Which thickness of a film with (11-20) faces gives NbGe2 (P6_222) a mean nearest-neighbour distance of 2.6425 Å, within 0.0070 Å, is determined here by calculations with optB88-vdW in CP2K. Runs could be performed at 3.3, 5.8, 8.2 and 10.7 Å and at no other settings.

A first calculation at 10.7 Å gives 2.6721 Å. With the first run placed at the extreme end of the range and its result too high, the search could only move in one direction. 5.8 Å was therefore tried next, giving 2.6386 Å. That result is within the tolerance, and no further runs were needed.